Here the task is to find, among 10 crystals that contain aluminium, a crystal whose band gap is 1.19 eV, with a tolerance of 0.10 eV. Each candidate is calculated separately with revPBE, running ABINIT. Before these calculations, the structures had been relaxed with another method, namely PBE.

Each candidate comes with a known mean atomic mass, given in this table.

```
candidate   structure  mean atomic mass (u)
Al3InAs4        P-43m                    62
RbHf2AlO6      P4/mmm                    57
Al2AsP            R3m                    40
Sc2AlIn2N5       I4mm                    42
HfAl          WC type                   103
GaAlP2           Ima2                    40
TaAlO4         I4_1md                    45
Sc3AlN4            Pm                    27
NbAlCo2        P4/mmm                    59
AlPO4             I-4                    20
```

Earlier results for crystals that contain aluminium show that those with a higher mean atomic mass mostly have a smaller band gap. I use this to guide my choice.

For HfAl, the first candidate, I find 0.00 eV. That is too low, so I turn to a crystal with a lower mean atomic mass: Al3InAs4, at 62 u. It gives 1.23 eV. The result lies within the tolerance of the target, which makes this the crystal I wanted.